Finding a crystal with a chosen density among crystals that contain nickel

The aim is to find, among 11 crystals that contain nickel, one with a density of 5.7 g/cm³ within 0.3 g/cm³. Candidates are calculated one at a time with SevenNet-l3i5 in SevenNet.

Known values of the mean atomic mass for the candidates are as follows.

| candidate | structure | mean atomic mass (u) |
|---|---|---|
| Ni3PtSiSn | P3m1 | 86.3 |
| NiPdIr2Si4 | Pm | 82.7 |
| Hf2CoNi3Si4 | C222 | 70.4 |
| Ni2Ir3 | C2/m | 138.8 |
| Ni2Ge3 | P-3m1 | 67.1 |
| MnFe2Ni5Pt4 | Pmmm | 103.4 |
| NiPtRu2 | P4/mmm | 114.0 |
| CoNiIrSi6 | Imm2 | 53.2 |
| NiCu | P-6m2 | 61.1 |
| Ni3AuSn2 | P6/mmm | 101.7 |
| NiS | NiAs type | 45.4 |

Within crystals that contain nickel, earlier data show that crystals with a higher mean atomic mass mostly also have a higher density. This is used to direct the search.

First, NiCu is calculated, giving 9.0 g/cm³. This is too high, so a crystal with a lower mean atomic mass is taken next: NiS, whose mean atomic mass is 45.4 u. It gives 5.7 g/cm³. The crystal therefore meets the requirement, and the search stops after two runs.